Worked exercise: searching films that contain cadmium for a given surface energy

Which of 15 films that contain cadmium has a surface energy of 0.159 J/m², within 0.030 J/m²? The surface energy is calculated with SevenNet-l3i5 in SevenNet, one candidate at a time. From earlier calculations we already know the mean nearest-neighbour distance of every candidate. These values are collected in the following table.

| candidate | crystal structure | film | mean nearest-neighbour distance (Å) |
|---|---|---|---|
| CdHg4Te5(100) | I-4m2 | 4.7 Å | 2.7884 |
| Zn4CdSe5(100) | I-4m2 | 4.1 Å | 2.4291 |
| AlInCdO4(11-20) | R3m | 5.0 Å | 1.9609 |
| CdSnO3(001) | C2/m | 21.1 Å | 2.0847 |
| CdGeAs2(110) | I-42d | 12.6 Å | 2.5056 |
| ZnCdTeSe(11-20) | R3m | 6.6 Å | 2.5434 |
| EuCd2As2(0001) | P-3m1 | 14.5 Å | 2.8143 |
| Cd5Se2S3(11-20) | R3m | 8.4 Å | 2.5383 |
| MgZn2Cd2Te5(010) | Imm2 | 4.5 Å | 2.6770 |
| ZnCdHgTe3(010) | Imm2 | 4.5 Å | 2.7062 |
| MgZnCd2S2O2(110) | Amm2 | 8.7 Å | 2.0986 |
| MgZn2CdO4(010) | Amm2 | 7.9 Å | 1.9473 |
| Cd4Se3S(010) | Cm | 8.7 Å | 2.5800 |
| MgCdS2(11-20) | P3m1 | 8.1 Å | 2.4441 |
| ScCd3(0001) | P6_3/mmc | 7.2 Å | 3.0523 |

We can be guided by a trend seen before in films that contain cadmium: those with a larger mean nearest-neighbour distance mostly have a lower surface energy.

Starting with Cd5Se2S3(11-20), we find a surface energy of 0.299 J/m².

Too high. We therefore choose Cd4Se3S(010), whose mean nearest-neighbour distance is larger (2.5800 Å), and find 0.246 J/m².

We are above the target, so we move to MgZn2Cd2Te5(010), with a larger mean nearest-neighbour distance of 2.6770 Å. Its result is 0.167 J/m².

We have found the crystal we were looking for, which ends the search.